The workflow calculates the minimum direct gap of 12 crystals of space group I-4, one at a time. It stops when a result lies within 0.2 eV of 4.8 eV. The calculations use HSE06@PBE in GPAW 26.7.0. The calculations start from structures that had already been relaxed with PBEsol. The mean atomic mass of every candidate is already known and is listed below.

| candidate | mean atomic mass (u) |
|---|---|
| ZrSi5N8 | 25 |
| KLi3H8N4 | 8 |
| Al5SbP4 | 38 |
| Al2CdTe4 | 97 |
| Al5AsP4 | 33 |
| Ga4As2PN | 59 |
| LiGeBO4 | 22 |
| Li2CdSiSe4 | 59 |
| ZnCdC4S4N4 | 29 |
| Al5BiP4 | 47 |
| Zr2HfSnS8 | 61 |
| AlAsO4 | 28 |

Earlier results for crystals of space group I-4 show that those with a higher mean atomic mass mostly have a smaller minimum direct gap. This guides the choice of candidates. Candidate one is Zr2HfSnS8. It yields 2.2 eV. The value is too low. ZrSi5N8 is calculated next, because its mean atomic mass of 25 u is lower. The result is 4.8 eV. Its result matches the target of 4.8 eV within the tolerance. This crystal is the one sought.